**Searching among crystals that contain germanium for a given band gap**

We are given 11 crystals that contain germanium and wish to find one whose band gap lies within 0.2 eV of 3.3 eV. The band gap is computed for a single candidate at a time, with r2SCAN in VASP. All geometries were taken from earlier relaxations with PBEsol. For every candidate the mean atomic mass is known beforehand, as listed here.

```
candidate	structure	mean atomic mass (u)
Si9Ge	I-4m2	33
GeCN2O	Cc	26
SiGeSnN4	Cc	39
MgGeN2	Pna2_1	31
Li4Ti2SiGeO10	P-4m2	21
TaGe2	P6_222	109
HfVSiGe	Pmm2	83
MnFe6Ge	P4/mmm	58
Fe2SiGe	P-6m2	53
Hf2ZnGeO6	R3	59
Fe6PtGe	P4/mmm	75
```

We are guided by earlier results for crystals that contain germanium: within this group, a higher mean atomic mass mostly goes with a smaller band gap.

The first candidate is Si9Ge, whose band gap comes out at 0.7 eV. To bring the value up, we move to Li4Ti2SiGeO10, whose mean atomic mass of 21 u is lower. Its result is 4.0 eV. From a linear estimate, a mean atomic mass of about 24 u should hit the target. Of the remaining crystals, GeCN2O is closest at 26 u, and its result is 4.5 eV. The result for GeCN2O moved away from the target, against the rule of thumb, so the mean atomic mass is not all that counts. The search goes on. Since the value is too high, we choose MgGeN2, with a higher mean atomic mass of 31 u, and obtain 3.4 eV. This is the crystal we were looking for, so the search ends here.